To find a density of 2.95 g/cm³ within 0.40 g/cm³ among 16 crystals of two elements, we calculated the candidates one at a time with SevenNet-l3i5 in SevenNet.

We already have the mean atomic mass for all candidates, as shown here:

| candidate | mean atomic mass (u) |
|---|---|
| AlRu (CsCl type) | 64.03 |
| AlFe3 (Cu3Au type) | 48.63 |
| NbPt8 (I4/mmm) | 183.73 |
| AuPd (R-3m) | 151.69 |
| Mn3Ga (I4/mmm) | 58.63 |
| TiSi (CsCl type) | 37.98 |
| RbO3 (I4/mcm) | 33.37 |
| AlAg2 (I4/mmm) | 80.91 |
| Hf2Au (I4/mmm) | 184.65 |
| LiZn (CsCl type) | 36.16 |
| MoP (NiAs type) | 63.46 |
| LiCu2 (P6/mmm) | 44.68 |
| Ni3S4 (Fd-3m) | 43.47 |
| CaZn5 (P6/mmm) | 61.16 |
| Mg2Sn (P6_3/mmc) | 55.77 |
| Co7Ru (Im-3m) | 64.20 |

The choice is guided by earlier results for crystals of two elements, where the density is mostly higher when the mean atomic mass is higher.

The search begins with Co7Ru, at 9.59 g/cm³.

The result is above the target, so the next candidate should have a lower mean atomic mass. RbO3, with 33.37 u, comes out at 2.77 g/cm³.

This is the crystal the search was after, found after two runs.